Task: find the pressure that gives TiTaN2 (P-6m2) a lattice parameter c of 5.2477 Å, within 0.0020 Å. The answer comes from LDA calculations done in GPAW 26.7.0. The search is limited to the settings 0, 2, 4 and 8 GPa, since runs are possible there and nowhere else.

Starting at 8 GPa, the calculation gives 5.2289 Å.

So far the result is too low. It is known that pressure usually shortens the lattice parameters. This points to 4 GPa as the next setting, which gives 5.2472 Å.

This is within the tolerance, and the search ends after two runs.